This workflow searches 12 crystals that contain hafnium for a density of 12.4 g/cm³, accepting results within 0.3 g/cm³. Each candidate is calculated in turn with PBE in VASP. The table below gives the known mean atomic mass of every candidate.

```
candidate    structure  mean atomic mass (u)
Hf2Nb3            Fmmm                   127
Ba3Hf3Al2P2      P-4m2                   106
HfSiGe2          P-4m2                    88
Hf4MoN5           R-3m                    88
ZrHfVN3          P-3m1                    60
BaHfAu8Sb4        C2/m                   170
Li2HfWO6            R3                    47
Li6Hf2Se7         C2/c                    63
Hf2SiGeO8        P-4m2                    49
Ba3HfO5         I4/mcm                    74
Hf3Ti2Ta3         Pmma                   147
La2HfPbO6          R-3                    76
```

The choice of candidate is guided by earlier results for crystals that contain hafnium: in these, the mean atomic mass and density mostly rise together, so a higher mean atomic mass points to a higher density.

First, La2HfPbO6 is calculated, giving 7.6 g/cm³. Too low. The next choice is Hf2Nb3, whose mean atomic mass of 127 u is higher, and it yields 10.8 g/cm³. From the last two results, a linear estimate places the target at about 152 u in mean atomic mass. Among those left, Hf3Ti2Ta3 is nearest, with 147 u, and returns 12.5 g/cm³. That matches the target within the tolerance, and the search stops.